Task: among 10 crystals of space group Fdd2, find one whose formation energy is −1.41 eV/atom, within 0.06 eV/atom. The formation energy comes from PBE+U calculations in VASP 6.6.1, done one at a time.

The known mean atomic masses of the candidates are listed below.

```
candidate    mean atomic mass (u)
Mn2Co2O7                     30.9
CaV2As2O10                   30.1
CoAg2Ge2O6                   46.9
Na2ZnCr2O6                   28.3
Rb2KCo2O4                    43.5
Na2NiSi2O6                   23.3
Gd2Mg2Al                     78.0
Sr2GdSb2As2                 103.7
Co2Te2O9                     39.8
Li2CoC2O6                    17.5
```

For crystals of space group Fdd2, earlier results show that the formation energy is mostly higher where the mean atomic mass is higher. This helps in choosing which candidate to try.

For a start, Na2NiSi2O6 is taken. Its formation energy is −2.58 eV/atom. The result is below the target. A crystal with a higher mean atomic mass is next, Gd2Mg2Al at 78.0 u, and it gives −0.11 eV/atom. Joining the last two results by a straight line suggests a mean atomic mass of about 49.2 u. CoAg2Ge2O6, at 46.9 u, is the nearest remaining candidate and gives −1.45 eV/atom. This is the crystal the search was aiming for.